We have 13 crystals of three elements and want one with a volume per atom of 24.6 Å³, within 0.7 Å³. The volume per atom is calculated for one candidate at a time, with PBEsol using Quantum ESPRESSO. Each candidate's mean atomic mass is known in advance. The values are as follows.

```
candidate  structure  mean atomic mass (u)
Zr2TiN3       P2_1/m                  45.4
GaIn4As5         R3m                  90.4
HfSnO4          Cmmm                  60.2
AlIn4N5         C2/m                  55.6
CaHg2As2      I4/mmm                 118.2
Ga4Sb3P         Pmm2                  84.4
CsLiO           Cmcm                  51.9
WSnO5           I4mm                  54.6
HgCdTe2       Pmn2_1                 142.1
Fe2Ni2N         Cmmm                  48.6
FeCO3           R-3c                  23.2
ZnHg3Se4        Amm2                 122.9
Ru2CO          P-6m2                  57.5
```

The choice is guided by earlier results for crystals of three elements. In these, a higher mean atomic mass mostly comes with a larger volume per atom. We begin with Fe2Ni2N. Its volume per atom comes out as 9.9 Å³. That is too low, so the next candidate should have a higher mean atomic mass: CaHg2As2, at 118.2 u. It gives 24.8 Å³. This matches the target within the tolerance, so this crystal is the one we were looking for.